Worked example: searching aluminium-doped crystals that contain nitrogen for a target change in volume per atom

We are looking for a change in volume per atom of -2.28 %, within 0.10 %, among 10 aluminium-doped crystals that contain nitrogen. The change in volume per atom is calculated for one crystal at a time, with PBE in VASP.

Here is the distance to the site's neighbours of each candidate, taken from earlier calculations.

```
candidate	crystal structure	defect	mean distance to neighbours (Å)
SiGeSnN4	Imma	Al-doped, cell of 28 atoms	2.02
Hf3Ge3N8	P-6	Al-doped, cell of 28 atoms	1.91
ZnGeN2	R3m	Al-doped, cell of 28 atoms	1.90
YSc2In2N5	R-3m	Al-doped, cell of 30 atoms	2.20
SiGe2Sn3N8	Imm2	Al-doped, cell of 28 atoms	2.08
ScN	rock salt	Al-doped, cell of 32 atoms	2.19
Sc3InN4	I4/mmm	Al-doped, cell of 32 atoms	2.17
SiC2N4	Pn-3m	Al-doped, cell of 28 atoms	1.68
B3PN2	Cm	Al-doped, cell of 36 atoms	1.77
ScTi3N4	Pm-3m	Al-doped, cell of 32 atoms	2.09
```

Among aluminium-doped crystals that contain nitrogen, a larger distance to the site's neighbours has mostly gone with a smaller change in volume per atom in earlier results, which tells us where to look.

As a first try we take Al-doped ZnGeN2. The calculated change in volume per atom is 0.05 %. Since the result exceeds the target, the next candidate has a larger distance to the site's neighbours. This is Al-doped Sc3InN4 (2.17 Å), which gives -2.27 %. That matches the target of -2.28 %, so the search ends with this crystal.